# Tuning the mean nearest-neighbour distance of TaS2 (single layer) by biaxial strain in its plane

At what biaxial strain in its plane does the mean nearest-neighbour distance of TaS2 (single layer) reach 2.4991 Å, within 0.0020 Å? Calculations with PBE in the unnamed code were used to find out. Calculations are available only at the following settings: 0, +1, +2 and +4 %.

The search begins at 0 %, which gives 2.4826 Å. The value so far is too low. Since stretching a crystal usually moves its atoms apart, the next setting to try is +1 %, which gives 2.4912 Å.

A straight line through the last two runs reaches the target at about +1.9 %. The nearest available setting is +2 %, which gives 2.5001 Å. That meets the target within the tolerance, which ends the search after three runs.

The following table gathers the runs described above, listed in the sequence in which they were made.

| strain (%) | mean nearest-neighbour distance (Å) |
|---|---|
| 0 | 2.4826 |
| 1 | 2.4912 |
| 2 | 2.5001 |